Searching among crystals of three elements for a target band gap

Using vdW-DF-cx in SIESTA 5.4.2, we calculate the band gap of 10 crystals of three elements one at a time until one comes to 1.290 eV, within 0.100 eV. Structural relaxation was carried out earlier with PBE and not repeated for these calculations.

The mean atomic mass is already known for every candidate and is listed below.

```json
[
  {"candidate": "ZnSnN2 (Pna2_1)", "mean atomic mass (u)": 53.0},
  {"candidate": "IrWO4 (Pmmm)", "mean atomic mass (u)": 73.3},
  {"candidate": "SrHfO3 (cubic perovskite)", "mean atomic mass (u)": 62.8},
  {"candidate": "GaInO3 (R32)", "mean atomic mass (u)": 46.5},
  {"candidate": "MnFePt (I4mm)", "mean atomic mass (u)": 102.0},
  {"candidate": "MgHfO3 (R3m)", "mean atomic mass (u)": 50.2},
  {"candidate": "BaMnSb2 (I4/mmm)", "mean atomic mass (u)": 108.9},
  {"candidate": "PdPtSi2 (Pmn2_1)", "mean atomic mass (u)": 89.4},
  {"candidate": "AlBN2 (P3m1)", "mean atomic mass (u)": 16.5},
  {"candidate": "Mg4ZnS5 (C2/m)", "mean atomic mass (u)": 32.3}
]
```

In earlier results for crystals of three elements, candidates with a higher mean atomic mass have mostly had a smaller band gap, which points the search in a useful direction.

The first candidate is ZnSnN2, with a band gap of 0.195 eV. Too low. The next candidate, Mg4ZnS5, has a lower mean atomic mass (32.3 u) and gives 1.995 eV. From a straight line through the last two results, the target should lie at a mean atomic mass of about 40.4 u. Among the remaining crystals, GaInO3 is closest with 46.5 u. Its result is 1.282 eV. That matches 1.290 eV within the tolerance, so this crystal is the one sought, found after three runs.